**Locating, among crystals with the wurtzite structure, a crystal of given elastic constant C33**

Among 12 crystals with the wurtzite structure, I looked for one with an elastic constant C33 of 76.7 GPa within 4.0 GPa, calculating the elastic constant C33 with SevenNet-0 in SevenNet 0.13.0 for one candidate at a time. Earlier calculations provide the mean nearest-neighbour distance for each of the candidates. These values are collected in the table below.

```
candidate  mean nearest-neighbour distance (Å)
ZnS                                       2.36
BeS                                       2.11
InP                                       2.57
AlN                                       1.90
MgS                                       2.46
SiGe                                      2.43
InAs                                      2.68
BeTe                                      2.46
GeSn                                      2.69
CdSe                                      2.69
CdO                                       2.23
MgSe                                      2.60
```

The choice of candidates was guided by earlier results for crystals with the wurtzite structure, in which a larger mean nearest-neighbour distance was mostly accompanied by a lower elastic constant C33. My first calculation was for SiGe, giving 142.4 GPa. This is too high, so I turned to a crystal with a larger mean nearest-neighbour distance: InAs, whose mean nearest-neighbour distance is 2.68 Å. It gave 64.3 GPa. Drawing a straight line through the two most recent points, I expect the target at a mean nearest-neighbour distance of roughly 2.64 Å. I therefore calculated MgSe, whose mean nearest-neighbour distance of 2.60 Å is the closest left, and obtained 75.3 GPa. This crystal is therefore the one I was looking for.